### Finding the biaxial strain in the (0001) plane at which Hf3WMo2C3N3 (P31m) reaches a given density

The task is to find the biaxial strain in the (0001) plane at which Hf3WMo2C3N3 (P31m) has a density of 12.09 g/cm³, within 0.04 g/cm³, using PBEsol in VASP. Calculations are available only at the following settings: -2, -1, 0, +1 and +2 %.

A first run is made at -1 %. It gives 12.71 g/cm³. Because stretching a crystal usually lowers its density and the value so far is too high, 0 % is the setting to try next. It gives 12.50 g/cm³. A straight line through the two latest runs gives about +2.0 %. Rounded to the nearest setting, +2 %, the run yields 12.08 g/cm³. The target of 12.09 g/cm³ is thus met within the tolerance, and the search stops here.